Problem: find the biaxial strain in the (001) plane for which the volume per atom of GaFe3 (Cu3Au type) equals 11.75 Å³ within a tolerance of 0.01 Å³. Calculations use PBEsol in GPAW 26.7.0. Consider only -1.5, -0.75, 0, +0.75 and +1.5 %, since runs at any other setting are not possible here.

We begin at 0 % and obtain 11.84 Å³. The value so far is too high. Since stretching a crystal usually gives it more volume, the next setting is -1.5 %. It gives 11.75 Å³. The tolerance is satisfied, and the search is complete.